For 9 crystals of space group P2/m, a maximum atomic spin moment of 4.3 μB is sought, within 0.1 μB. One candidate at a time is calculated, using PBE in VASP. For the structures, an earlier relaxation with PBEsol was used. Earlier calculations give the following values of density of states near the Fermi level for the candidates.

| candidate | DOS within 0.2 eV of the Fermi level (states/eV per atom) |
|---|---|
| CoNi2Cu | 1.3 |
| MnGaSe2Cl | 0.2 |
| MnGaSe2Br | 0.2 |
| MnFe4Ni5 | 0.8 |
| MnCr3Se4 | 0.7 |
| MnFe4Pt5 | 0.7 |
| MnGaSe2I | 0.3 |
| NbVS4 | 0.6 |
| TiTa2VGe4 | 0.7 |

Earlier results for crystals of space group P2/m show that those with a higher density of states near the Fermi level mostly have a smaller maximum atomic spin moment. This is used to guide the choice.

First, NbVS4 is calculated. The result is 1.0 μB. The value is too low. The next candidate, MnGaSe2Cl, has a lower density of states near the Fermi level (0.2 states/eV per atom). For it, 4.3 μB is obtained. With this crystal, the search is complete after two runs.